**Mean nearest-neighbour distance of Ga2TeSe (P6_3mc) as a function of biaxial strain in the (0001) plane**

Here the mean nearest-neighbour distance of Ga2TeSe (P6_3mc) should come out at 2.497 Å, within 0.002 Å. The unknown is the biaxial strain in the (0001) plane. We search for it with r2SCAN+rVV10 runs in the unnamed code. The available settings are -3, -1.5, 0, +1.5 and +3 %. No others can be run.

We start at −3 %. The result is 2.477 Å. The current value is too low. It is known that stretching a crystal usually moves its atoms apart. This points towards −1.5 %, which gives 2.487 Å. A linear estimate from the last two points puts the target near 0.0 %. We run at 0 %, the closest setting on offer, and get 2.497 Å. The target is met, so the search finishes.